Goal: find the pressure at which the density of Sr2ZrHfO6 (P4/mmm) reaches 6.99 g/cm³, within 0.03 g/cm³. Calculated with PBEsol in VASP 6.6.1. The available settings are 0, 4, 8 and 16 GPa. Nothing in between can be run.

Started at 0 GPa. Result: 6.45 g/cm³. So far the value is too low. We know that pressure raises the density. That points to 4 GPa, which gives 6.59 g/cm³. From a straight line through the last two results: about 15.4 GPa. Nearest setting, 16 GPa, gives 6.98 g/cm³. This meets the target of 6.99 g/cm³. Done after three runs.